This search finds the biaxial strain in the (001) plane for which the volume per atom of InSnTe2 (P4/mmm) equals 30.1 Å³ within 0.1 Å³. Calculations: LDA, CP2K 2026.2. The search is limited to -0.5, 0, +0.5 and +1 %. Runs at other settings are not possible.

At 0 %, the first run gives 29.6 Å³.
Because stretching a crystal usually gives it more volume, a result that is too low calls for a move toward +1 %. That run gives 30.1 Å³.
That is close enough to 30.1 Å³. The search stops after two runs.